Calculations with r2SCAN in the unnamed plane-wave code are used to determine the share of Be replaced by Mg at which Be5CdTe6 (P31m) has a refractive index of 2.30, within 0.02. Because the runs were restricted to 0, 20, 60, 80 and 100 %, intermediate settings are not considered here.

For the first run, at 60 %, the value obtained is 2.44.

This is above the target, and a single run does not show in which direction to move, so a second run is made at 80 %. It gives 2.37.

The last step moved in the right direction but not far enough. A run further on, at 100 %, gives 2.30.

In total three runs were needed, as this result falls within the tolerance.

In order of execution, the runs are summarized in the table below.

| share replaced (%) | long-wavelength refractive index |
|---|---|
| 60 | 2.44 |
| 80 | 2.37 |
| 100 | 2.30 |